Calculations with PBE in the unnamed code are made, one candidate after another, to find which of 12 crystals of four elements reaches a formation energy of -1.43 eV/atom within 0.09 eV/atom. Previous calculations have established the volume per atom of all candidates. The values are collected in the table that follows.

| candidate | structure | volume per atom (Å³) |
|---|---|---|
| GeBi2Te2S2 | Imm2 | 34.039 |
| Al2InBN4 | P3m1 | 10.748 |
| HfTi2Pb3O9 | P4mm | 14.302 |
| Ba2TiRuO6 | P4/mmm | 12.978 |
| Be3HgTe2S2 | R3m | 21.533 |
| Li4Co3RuO8 | R-3m | 8.626 |
| ScInSi2O7 | C2 | 12.108 |
| Zn2SiGeN4 | Pc | 11.124 |
| ZnInCuSb2 | Pmmm | 23.660 |
| CaMg2HgSe4 | R3m | 23.277 |
| Ni3PtSi2Ge2 | Pm | 13.800 |
| Zr2NbVSi4 | Pmmm | 16.231 |

The choice follows a trend seen in earlier results for crystals of four elements, in which a larger volume per atom mostly goes with a higher formation energy.

For Zn2SiGeN4, the first candidate, the calculation yields -0.45 eV/atom. A smaller volume per atom is called for, as the last value was too high. For Li4Co3RuO8, with a volume per atom of 8.626 Å³, the calculation gives -1.39 eV/atom. The search thus ends with this crystal, whose value matches the target of -1.43 eV/atom within the tolerance.